Picking out a crystal with the right band gap from crystals of space group P4/mmm that contain oxygen

We have 10 crystals of space group P4/mmm that contain oxygen, and we want to find one with a band gap of 3.934 eV, within 0.100 eV. The band gap is calculated with r2SCAN in GPAW 26.7.0, one candidate at a time. The table below lists the formation energy of each candidate, known from earlier calculations.

```
candidate   formation energy (eV/atom)
Ba3ZrHf2O9                     -3.6218
NaLaTi2O6                      -3.3106
CaCuO2                         -1.9608
BaSrNb2O6                      -3.1037
HfTiPb2O6                      -2.5921
HfAl2PbO6                      -2.7017
HfSnSO2                        -2.0356
TiTaSn2O6                      -2.2344
La2AlFeO6                      -3.1169
Ba3TiSn2O9                     -2.7552
```

Let us use what is already known about crystals of space group P4/mmm that contain oxygen. For these crystals, earlier results show that a higher formation energy mostly comes with a smaller band gap, and this helps us decide which candidate to try.

The first candidate is TiTaSn2O6. Its band gap comes out as 0.000 eV. Since the value is too low, a crystal with a lower formation energy is chosen next. This is Ba3ZrHf2O9, with -3.6218 eV/atom, and it gives 3.865 eV. This matches the target of 3.934 eV, so this crystal is the one we were looking for. The search took two runs.